Target: a density of 4.1 g/cm³, within 0.2 g/cm³, among 10 crystals that contain tellurium. Each candidate is calculated in turn using LDA in SIESTA. Each candidate's mean atomic mass is known in advance:

```
candidate    structure  mean atomic mass (u)
Al2TeSe            R3m                  65.1
Ge2Sn2TeSe3         Pm                  93.4
W4Te3Se5          P3m1                 126.1
GaCuTeSe         P-3m1                  85.0
Ga2Ge3Te6          R3m                 102.1
PtSnTe4           P2/m                 137.4
LiAlTe2          I-42d                  72.3
TaPt2Te2Se4       C2/m                 126.9
Li2Nb3TeS6        Amm2                  51.0
Sn4TeSeS2         C2/m                  93.2
```

The choice is guided by earlier results for crystals that contain tellurium: where the mean atomic mass is higher, the density is mostly higher too.

The search starts with GaCuTeSe, which gives 5.9 g/cm³. That is too high. The next candidate has a lower mean atomic mass: Al2TeSe (65.1 u), which gives 4.0 g/cm³. This crystal is the one sought, and the search ends.